## Finding the strain along [0001] under uniaxial stress at which YScO3 (R3c) reaches a given band gap

In this exercise we look for the strain along [0001] under uniaxial stress at which YScO3 (R3c) has a band gap of 4.29 eV, within 0.01 eV. The calculations are done with WC in FLEUR. The calculations were done on structures relaxed beforehand with a separate method, r2SCAN. Only the settings -2.25, -1.5, -0.75 and 0 % are open to calculation, so the search proceeds over this list alone.

We begin at 0 % and obtain 4.52 eV. With the first setting taken from one end of the range, the value it gives is too high, and so the search can only continue in one direction. Moving on to -0.75 %, we obtain 4.45 eV. Drawing a straight line through the last two results, we expect the target near -2.46 %. We therefore run at -2.25 %, the closest setting available, and obtain 4.29 eV. The result lies within the tolerance, and the search for 4.29 eV is complete after three runs.